The question for this part of the work was at what biaxial strain in the (100) plane the in-plane stress of Sc4AlGaN6 (P4/nmm) comes to -7.493 GPa, within 0.700 GPa. We answered it with PET-OMAD-S calculations in UPET. The set of settings we were able to run comprises -1.5, -0.75, +0.75 and +1.5 % and nothing else.

At +0.75 %, the first calculation returned 3.508 GPa. Since more stretching needs more tensile stress, and the value found so far was too high, the search shifted to -0.75 %, where the result was -3.828 GPa. A straight line through the last two runs reaches the target at about -1.50 %. The nearest available setting is -1.5 %, and the run there gave -7.775 GPa. The result matches the target of -7.493 GPa within the tolerance, and with three runs made the search was finished.

For reference, every run mentioned above is collected in the following table in the order it was carried out.

```
strain (%),in-plane stress (GPa)
0.75,3.508
-0.75,-3.828
-1.5,-7.775
```